The band gap of SiO2 (P4_12_12) is to be brought to 7.858 eV, within 0.020 eV, by adjusting the pressure. Each run is an HSE06@PBE calculation in GPAW 26.7.0. The calculations start from structures relaxed beforehand with PBEsol. Only the settings 0, 4, 8 and 12 GPa may be used for the runs.

The first calculation, at 12 GPa, yields 7.907 eV.

At the extreme setting used first, the value was too high. This leaves only the settings on one side to be tried. The run at 4 GPa gives 7.753 eV.

The straight line through the two most recent results meets the target at about 9.5 GPa. The nearest possible setting is 8 GPa, and it gives 7.859 eV.

That result lies within the tolerance, and the search is complete.